# Tuning the density of AlFe2Mo (I4/mmm) by biaxial strain in the (001) plane

The target is a density of 7.90 g/cm³ for AlFe2Mo (I4/mmm), with an accepted deviation of 0.01 g/cm³. The required biaxial strain in the (001) plane is found from a series of PBEsol calculations in GPAW. Runs are restricted to the settings 0, +0.75, +1.5 and +2.25 %.

At +1.5 %, a value of 7.78 g/cm³ is obtained in the first run. The next setting is 0 %, since the value so far is too low and stretching a crystal usually lowers its density. The run with 0 % returns 7.93 g/cm³. The target is enclosed by the runs at 0 % and +1.5 %. A setting between them, +0.75 %, is therefore chosen, and 7.86 g/cm³ is obtained. No setting meets the tolerance. The target of 7.90 g/cm³ lies between the results for the neighbouring settings 0 % and +0.75 %, but neither result is close enough. The closest is 0 %, with 7.93 g/cm³. A straight line between the two results reaches the target at about +0.32 %.

All runs described above are listed in the table below in the order in which they were carried out.

```
strain (%)  density (g/cm³)
1.5                    7.78
0                      7.93
0.75                   7.86
```